To find the strain along [010] under uniaxial stress that gives Ga5As3P2 (Imm2) a density of 4.936 g/cm³ (within 0.005 g/cm³), I ran UPET 0.3.1 with PET-OMAD-S at several settings. Keep in mind that the settings are limited to -2, -1, 0, +1 and +2 %.

First I tried 0 %. The result was 4.881 g/cm³.

We are too low at this point. It is known that stretching a crystal usually lowers its density. That points to -2 %, which gives 4.934 g/cm³.

This lies within the tolerance of the target. The search took two runs.